Finding the biaxial strain in the (111) plane that gives Pd3Sn (Cu3Au type) its wanted strain normal to the plane

Which biaxial strain in the (111) plane gives Pd3Sn (Cu3Au type) a strain normal to the plane of 1.1 %, within 0.3 %, is the question here, and calculations with PET-OMAD-S in UPET settle it. We restrict the runs to -3, -1.5, +1.5 and +3 %, and no intermediate settings are computed.

The first run, at -3 %, gives 2.5 %.

The value so far is too high. Since a crystal that is stretched in a plane usually gets thinner across it, the search moves to +1.5 %, which gives -1.3 %.

From the last two runs, a linear estimate gives about -1.3 %. The nearest setting we can use is -1.5 %, which yields 1.3 %.

The search ends at -1.5 %, where 1.3 % meets the target after three runs.